The longitudinal speed of sound of crystals that contain niobium and the choice of a crystal

Calculations with PET-OMat-S in UPET are used to find which of 11 crystals that contain niobium has a longitudinal speed of sound of 6.756 km/s, within 0.070 km/s. They are made for one candidate at a time.

The following table lists the known mean atomic mass of every candidate.

\begin{tabular}{lrr}
\hline
candidate & structure & mean atomic mass (u) \\
\hline
TaNbP2 & Pmm2 & 84 \\
HfNbC2 & P4/mmm & 74 \\
NbAl2Co & P4/mmm & 51 \\
TiNb4N5 & C2/m & 49 \\
TaNbAl2O8 & Imm2 & 38 \\
MgNbPt2 & P4/mmm & 127 \\
Ta3Nb3C4N2 & C2 & 75 \\
NbW2CN2 & Cm & 83 \\
TaNb3N4 & C2/c & 64 \\
Nb3CoNi4Si4 & Pm & 57 \\
NbWSi & P-62m & 102 \\
\hline
\end{tabular}

Among crystals that contain niobium, a higher mean atomic mass has mostly gone together with a lower longitudinal speed of sound in earlier results, and the search makes use of this. First we calculate TaNb3N4, which gives 7.582 km/s. Since the value is too high, the next candidate is TaNbP2, with a higher mean atomic mass of 84 u. Its result is 6.439 km/s. By a linear estimate the target should lie at a mean atomic mass of about 78 u. No remaining candidate is closer than Ta3Nb3C4N2, at 75 u, and its result is 6.740 km/s. The result meets the target of 6.756 km/s within the tolerance, and this crystal is the one sought.